## Screening crystals of space group Pmm2 that contain sulfur for a target lattice parameter c

The goal is to find, among 9 crystals of space group Pmm2 that contain sulfur, a crystal with a lattice parameter c of 6.043 Å. A deviation of 0.030 Å is accepted. The lattice parameter c of each candidate is computed separately with LDA in SIESTA 5.4.2. Each candidate's mean atomic mass is already known. The table below shows these values.

```
candidate	mean atomic mass (u)
NbMo3S8	53.10
VReMo2S8	57.13
Mg2Hg2Te3S	108.08
LiZr2BiS6	59.07
Mg2Zn2Te3S	74.28
Mg2ZnHgTe3S	91.18
PdPtTeS	115.29
TaW2SnS8	76.98
Mg3CdTe2SeS	68.94
```

For crystals of space group Pmm2 that contain sulfur, earlier results link the mean atomic mass and the lattice parameter c. Where the mean atomic mass is higher, the lattice parameter c is mostly larger. This guides the selection. The first candidate is PdPtTeS. Its lattice parameter c comes out as 6.543 Å. The target is lower than this result. A candidate with a lower mean atomic mass is therefore chosen. TaW2SnS8, at 76.98 u, gives 5.716 Å. A straight line through the last two results puts the target at a mean atomic mass of about 92.13 u. Of the crystals left, Mg2ZnHgTe3S comes nearest with 91.18 u, and it gives 5.998 Å. The target is higher than this result. A candidate with a higher mean atomic mass is therefore chosen. Mg2Hg2Te3S, at 108.08 u, gives 6.045 Å. This crystal meets the requirement. The search ends after four runs.